### Matching a desired elastic constant C13 within a set of crystals that contain sodium

The question here is which of 12 crystals that contain sodium has an elastic constant C13 of 122.3 GPa, to within 3.0 GPa. I calculated the elastic constant C13 of the candidates one after another with PBE, using the unnamed plane-wave code. Earlier calculations provide the formation energy for each of the candidates. These values are collected in the table below.

```
candidate	formation energy (eV/atom)
NaSc2CuTe4 (P4/mmm)	-0.772
NaNbO3 (R3c)	-2.507
Na2Zn (I4/mcm)	0.028
NaLaTi2O6 (P4/mmm)	-3.031
NaSc2AgTe4 (P4/mmm)	-0.824
NaBiTe2 (R-3m)	-0.546
Na2TaNbO6 (P4/m)	-2.566
Na4LiF5 (I4/mmm)	-2.724
NaLiTa2O6 (R32)	-2.650
Na4Mg2CS2 (P4/mmm)	-0.166
Na2TaAsO6 (R-3)	-1.979
NaZrS2 (R3m)	-1.505
```

The choice of candidates was guided by earlier results for crystals that contain sodium, in which a higher formation energy was mostly accompanied by a lower elastic constant C13. My first calculation was for NaNbO3, giving 55.9 GPa. This is too low, so I turned to a crystal with a lower formation energy: NaLaTi2O6, whose formation energy is −3.031 eV/atom. It gave 121.0 GPa. This matches the target of 122.3 GPa within the tolerance, so the search ended here after two runs.